This search looked for the strain along [0001] under uniaxial stress that brought the transverse strain of FeCoNi (P3m1) to 0.86 %, within 0.07 %, using PBEsol calculations in VASP. The settings open to the runs were limited to -3, -1.5, +1.5 and +3 %.

A first run was made at +3 %, giving −0.61 %. The value so far was too low. Since a crystal that is stretched in one direction usually shrinks across it, the next run used −1.5 %, which gave 0.39 %.

A linear estimate from the last two runs put the target at about −3.6 %, so the next run was at −3 %, the closest setting available. It gave 0.84 %. This met the target within the tolerance. In all, three runs were made.

Every run mentioned above appears in the table below, in the order it was made.

| strain (%) | transverse strain (%) |
|---|---|
| 3 | −0.61 |
| −1.5 | 0.39 |
| −3 | 0.84 |